I am looking for the strain along [100] under uniaxial stress at which the transverse strain of MnGa2Ir (P4/mmm) comes to 0.36 % (within 0.04 %), using PET-OMat-S in UPET. I have set up calculations at -1, -0.5, +0.5 and +1 % only. Settings between these values are not possible.

At +1 % I get −0.39 %. The value so far was too low. Since a crystal that is stretched in one direction usually shrinks across it, I moved to −0.5 %, on the side this points to, and obtained 0.17 %. A straight line through the last two runs reaches the target at about −1.01 %. The nearest available setting is −1 %, which gives 0.35 %. That result, 0.35 % at −1 %, is close enough to 0.36 %, and the search ends here after three runs.